The target is a mean nearest-neighbour distance of 2.4004 Å for Ga5InP6 (P3m1), with an accepted deviation of 0.0005 Å. The required shear strain between [1-100] and [11-20] is found from a series of PET-OMat-S calculations in UPET. Calculations can be performed only at 0, +1.8, +3.6 and +5.4 %.

A first calculation at 0 % yields 2.4018 Å. Because the first run was placed at the end of the available range and its value was too high, the search is restricted to the settings on one side. The next run uses +1.8 %, and 2.4006 Å is obtained. The search therefore ends, the target of 2.4004 Å having been reached within the tolerance after two runs.